To find the pressure that brings the density of ScRu (CsCl type) to 7.5 g/cm³, within a tolerance of 0.1 g/cm³, a sequence of PBE calculations was run with Quantum ESPRESSO. Only the settings 0, 4, 8, 12 and 16 GPa are accessible to the calculations, which restricts the comparison to these points.

At 0 GPa, the initial calculation yields 7.3 g/cm³.

The result so far was too low, and since pressure raises the density, the next run used 4 GPa, which gave 7.5 g/cm³.

As this result falls within the tolerance around the target of 7.5 g/cm³, the search stopped at this point.